## Controlling the lattice parameter a of Au (fcc) by share of Au replaced by Co

At what share of Au replaced by Co does the lattice parameter a of Au (fcc) reach 4.1536 Å within 0.0300 Å? Runs with PBE in VASP settle this. Calculations are available only at 0, 25, 50, 75 and 100 %, so the answer must be chosen from these settings.

A first calculation at 25 % yields 4.0525 Å. With the value below the target and no slope available from one run, a second run is made at 75 %, giving 3.7028 Å. The last two points, joined by a straight line, meet the target at roughly 11 %. The closest available setting is 0 %, with a result of 4.1588 Å. The result is within the tolerance, which ends the search after three runs.

All runs discussed so far are collected in the following table in chronological order.

```json
[
  {"share replaced (%)": 25, "a (Å)": 4.0525},
  {"share replaced (%)": 75, "a (Å)": 3.7028},
  {"share replaced (%)": 0, "a (Å)": 4.1588}
]
```